Setting the volume per atom of Si3SnO8 (Cmmm) by variation of strain along [100] under uniaxial stress

For Si3SnO8 (Cmmm), the strain along [100] under uniaxial stress is varied until the volume per atom comes to 9.129 Å³ within 0.010 Å³. Method: PBEsol, program: CP2K. The available settings are limited to -1.2, 0, +1.2 and +2.4 %.

The first run is made at 0 %. Result: 9.045 Å³.

The value so far is too low. Since stretching a crystal usually gives it more volume, the next setting was taken on the side this indicates: +1.2 %, which gave 9.127 Å³. This is within the tolerance, and the search ends.